This section determines the biaxial strain in the (11-20) plane that brings the mean nearest-neighbour distance of Si (P6_3/mmc) to 2.296 Å, to within 0.003 Å, using r2SCAN as implemented in VASP. Calculations are available only at the settings -3.6, -2.4, -1.2 and 0 %.

Starting at 0 %, the calculation produces 2.351 Å.
At this stage the value was too high. It is known that stretching a crystal usually moves its atoms apart. The search therefore turned to −1.2 %, and the result was 2.331 Å.
The last two results, joined by a straight line, point to about −3.3 %. Since the nearest available setting is −3.6 %, the next run is made there. It gives 2.298 Å.
The result falls within the tolerance, which ends the search after three runs.